Finding a target density among crystals of space group C222 that contain nitrogen

This search covers 9 crystals of space group C222 that contain nitrogen. The target is a density of 12.77 g/cm³, within 0.30 g/cm³. We run PET-OMat-S in UPET 0.3.1 for one candidate at a time. Below is the mean atomic mass of each candidate. These values are already known.

| candidate | mean atomic mass (u) |
|---|---|
| Ga6P5N | 48.9 |
| Ti3MoN2 | 44.6 |
| Al2GaN3 | 27.6 |
| Y2Sc5AlN8 | 33.9 |
| TiVW2N2 | 82.4 |
| Y2Sc5InN8 | 39.3 |
| Ga2InN3 | 49.4 |
| Y2Sc5GaN8 | 36.5 |
| Hf8C5N | 107.3 |

Among crystals of space group C222 that contain nitrogen, the density is mostly higher where the mean atomic mass is higher. This is known from earlier results. We choose candidates with it in mind.

Candidate 1 is Ga6P5N. We get a density of 4.26 g/cm³. The result is too low, so we go to a higher mean atomic mass. The next candidate is Hf8C5N (mean atomic mass 107.3 u). We get 12.63 g/cm³. So this crystal is the one we wanted. We stop.